The candidates are 9 crystals of space group P4/mmm, and the target is a density of 15.58 g/cm³, within 0.50 g/cm³. Calculations with LDA in CP2K 2026.2 treat them one at a time.

The table gives the known mean atomic mass of every candidate.

\begin{tabular}{lr}
\hline
candidate & mean atomic mass (u) \\
\hline
C & 12 \\
TiPd & 77 \\
TaRu & 141 \\
CuCl2 & 45 \\
MnAu & 126 \\
TiRh & 75 \\
CaF2 & 26 \\
TiO & 32 \\
AgAu & 152 \\
\hline
\end{tabular}

The choice is guided by earlier results for crystals of space group P4/mmm: in these, a higher mean atomic mass mostly comes with a higher density. The first candidate is CaF2, with a density of 3.35 g/cm³. This is too low, so a crystal with a higher mean atomic mass is next: TaRu, with 141 u. It gives 15.34 g/cm³. This crystal is the one sought, which ends the search after two runs.